I search for the strain along [11-20] under uniaxial stress that brings the band gap of Al2O3 (R-3c) to 8.448 eV ± 0.010 eV, calculating with B3PW91 in VASP. All calculations start from structures relaxed with HSE06. Available settings: -0.8, 0, +0.8 and +1.6 %. Calculations at other settings are not possible.

Run one, at -0.8 %: 8.506 eV.

My first run used the setting at one end of the range, and its result came out too high. That leaves only settings on one side, so I ran +0.8 % next, which gives 8.351 eV.

The linear estimate from the last two runs is about -0.20 %. I run the closest setting, 0 %, and get 8.445 eV.

It matches the target of 8.448 eV within the tolerance. Search complete.